Which of 10 crystals of space group Pmm2 has a density of 9.319 g/cm³, within 0.200 g/cm³? The density is calculated for one candidate at a time, with PBE in VASP. All candidates have a known mean atomic mass. The table gives these values.

```
candidate,mean atomic mass (u)
MgCd2SnO4,54
CdPbSeS,108
Ga4As3P,67
AlNi2Sb,67
Zn2Hg2SeS3,88
Zn8Te3Se3S2,75
ZrV3Si4,45
Ag3Sb,111
InCdAg2,111
NbGe2Sn,89
```

For crystals of space group Pmm2, earlier results link the mean atomic mass and the density. A higher mean atomic mass mostly means a higher density. The choice of candidates follows this rule.

The first candidate is MgCd2SnO4. Its density comes out at 5.435 g/cm³.

This is under the target. Next is Ag3Sb, with a higher mean atomic mass of 111 u. The result is 9.182 g/cm³.

This crystal is the one we looked for. The search ends here.